Which of 14 crystals of space group R-3m has a maximum zone-centre phonon frequency without LO shift of 218.3 cm⁻¹, within 20.0 cm⁻¹? We answer this one candidate at a time. Each calculation uses LDA in CP2K.

The table gives the mean nearest-neighbour distance for each candidate. These values come from earlier calculations.

| candidate | mean nearest-neighbour distance (Å) |
|---|---|
| GaAgO2 | 2.006 |
| Al4C3 | 1.941 |
| Sc2Se3 | 2.611 |
| Ga2Se3 | 2.529 |
| CdPbI4 | 3.071 |
| CoNiGe4 | 2.394 |
| CoNiO2 | 1.801 |
| In2Te2S | 2.840 |
| MnBi2Te2Se2 | 2.841 |
| Sb2Se3 | 2.824 |
| Sb2Te2Se | 2.974 |
| YAlN2 | 2.183 |
| KScO2 | 2.250 |
| In4C3 | 2.209 |

We limit the rule to crystals of space group R-3m. For these, earlier results show that a larger mean nearest-neighbour distance mostly means a lower maximum zone-centre phonon frequency without LO shift. The next candidate is chosen accordingly.

1. CoNiGe4 is calculated first. Its maximum zone-centre phonon frequency without LO shift is 247.2 cm⁻¹.
2. The result lies above the target. So we move to a larger mean nearest-neighbour distance. Ga2Se3, with 2.529 Å, gives 239.2 cm⁻¹.
3. The last two results define a straight line. It reaches the target at a mean nearest-neighbour distance of roughly 2.882 Å. The nearest candidate left is MnBi2Te2Se2, at 2.841 Å, which gives 175.1 cm⁻¹.
4. A straight line through the last two results puts the target at a mean nearest-neighbour distance of about 2.631 Å. Among those left, Sc2Se3 comes nearest, at 2.611 Å. It gives 299.0 cm⁻¹.
5. A linear estimate asks for a mean nearest-neighbour distance of about 2.761 Å. Of the remaining crystals, Sb2Se3 is nearest, with 2.824 Å. This gives 207.1 cm⁻¹.

This matches the target of 218.3 cm⁻¹. The crystal sought is found after five runs.